We look for the biaxial strain in the (001) plane that brings the volume per atom of Ti3NbC4 (Pmmm) to 10.37 Å³, with a tolerance of 0.03 Å³. Each run uses PET-OMAD-S in UPET. Only the settings -2.4, -1.2, 0, +1.2 and +2.4 % are available for runs.

You start at 0 % and obtain 10.18 Å³. The current value is too low. From physics we know that stretching a crystal usually gives it more volume, so +1.2 % is the sensible next choice. It yields 10.35 Å³. The value is within the tolerance, and the search ends after two runs.